Aim: find among 13 crystals of space group I4mm one whose net spin moment per atom is 0.768 μB, within 0.070 μB. Candidates are run one by one with PBE in SIESTA. For each candidate, the density of states near the Fermi level from previous calculations is listed below.

| candidate | DOS within 0.2 eV of the Fermi level (states/eV per atom) |
|---|---|
| Co3Ni2W2 | 1.064 |
| BaLaMn2Sb4 | 0.522 |
| Fe2Co3Ni2 | 0.955 |
| FeCoNi | 1.076 |
| SrCo2SeC | 0.793 |
| BaSrRuO4 | 0.528 |
| SrCaIrO4 | 0.475 |
| Co3Ni2Cu2 | 1.003 |
| SrVCdO4 | 0.338 |
| K2OsBrCl5 | 0.616 |
| CoNiCu | 0.908 |
| CoCuRu | 1.188 |
| SrVZnO4 | 0.497 |

Earlier results for crystals of space group I4mm show that those with a higher density of states near the Fermi level mostly have a larger net spin moment per atom, which guides the choice here. The calculation for SrCo2SeC, the first candidate, gives 0.000 μB. That is too low, so a crystal with a higher density of states near the Fermi level is next: FeCoNi, whose density of states near the Fermi level is 1.076 states/eV per atom. It gives 1.669 μB. On a straight line through the last two results, the target would lie at a density of states near the Fermi level of roughly 0.923 states/eV per atom. Among the remaining candidates CoNiCu comes closest, with 0.908 states/eV per atom. It gives 0.746 μB. This is the crystal we were looking for, so the search stops here.